Which of 11 crystals of space group Cmmm has a formation energy of -3.5112 eV/atom, within 0.1000 eV/atom? I calculated the formation energy with WC in SIESTA 5.4.2, one candidate at a time.

I started from earlier calculations, which provide the mean nearest-neighbour distance of every candidate, as listed below.

```
candidate,mean nearest-neighbour distance (Å)
Au7Pd,2.8496
NiCu,2.4182
NbW,2.7811
Ti3VO8,1.9282
RuWO4,1.9613
La3Sc2TiO9,2.1082
Ba3ZrTi2O9,2.1489
Zr2HfPb3O9,2.2077
SrZr2SnO6,2.1872
TiTaO4,1.9974
HfNb5N6,2.1865
```

Earlier results offer a useful hint for crystals of space group Cmmm. Those with a larger mean nearest-neighbour distance mostly also have a higher formation energy, so I chose with that in mind.

I began with Au7Pd and got -0.0278 eV/atom. The value is too high, so the next candidate has a smaller mean nearest-neighbour distance: Ba3ZrTi2O9, at 2.1489 Å, giving -3.4984 eV/atom. That meets the target of -3.5112 eV/atom, so this crystal is the one.